Finding the thickness of a film with (11-20) faces at which CdTe (wurtzite) reaches a target minimum direct gap

Target: a minimum direct gap of 1.46 eV (tolerance 0.02 eV) for CdTe (wurtzite), to be reached by adjusting the thickness of a film with (11-20) faces. Method PBEsol, code Quantum ESPRESSO. Only the settings 6.9, 9.2, 11.5 and 13.8 Å are available for runs.

The search begins at 13.8 Å, which gives 1.35 eV.

Because the first run sat at the edge of the range and its value was too low, the search can only move in one direction. 11.5 Å is next and yields 1.47 eV.

That meets the target of 1.46 eV. Search complete.